It is to be determined at which share of In replaced by Ga the mean nearest-neighbour distance of ScIn3O6 (R3) reaches 2.0411 Å, within 0.0080 Å. This is answered by calculations with PBEsol in VASP. No setting other than 0, 33.3, 66.7 and 100 % can be used in a run.

At 66.7 %, a value of 1.9701 Å is obtained in the first run.

With the value too low and the direction unknown, the next run is placed at 0 %, where 2.1044 Å is found.

The last two runs are joined by a straight line, which meets the target at roughly 31 %. A run at 33.3 %, the nearest available setting, yields 2.0434 Å.

With this result inside the tolerance, the search is complete after three runs.

A complete record of the runs is given in the following table, ordered as they were performed.

```json
[
  {"share replaced (%)": 66.7, "mean nearest-neighbour distance (Å)": 1.9701},
  {"share replaced (%)": 0, "mean nearest-neighbour distance (Å)": 2.1044},
  {"share replaced (%)": 33.3, "mean nearest-neighbour distance (Å)": 2.0434}
]
```